The aim is to find the share of Ba replaced by Sr at which the density of BaZrO3 (cubic perovskite) reaches 5.887 g/cm³, within 0.050 g/cm³. This is determined by calculations with rigid-ion Morse in LAMMPS. Runs can be performed at 0, 33.3, 66.7 and 100 %, and at no other setting.

Run 1 is made at 100 % and gives 5.238 g/cm³.

The first run used the extreme setting at one end of the available range, and its value was already too low. Only settings on one side of it could therefore raise the value, and the next run used 33.3 %, which gave 5.896 g/cm³.

This is within the tolerance, and the search was stopped after two runs.